This search looks for the pressure that brings the lattice parameter a of BiAsPI (P3m1) to 3.79 Å, within 0.01 Å, using PBEsol in VASP 6.6.1. Calculations are available at 0, 0.5, 1 and 2 GPa and at no other settings.

First run at 0 GPa gives 3.83 Å. Pressure usually shortens the lattice parameters. With the current value too high, that points to 0.5 GPa, which gives 3.82 Å.

By a straight line through the last two points, the target lies at about 2.00 GPa. The run at 2 GPa, the closest setting available, gives 3.79 Å. Close enough to 3.79 Å, and the search stops here.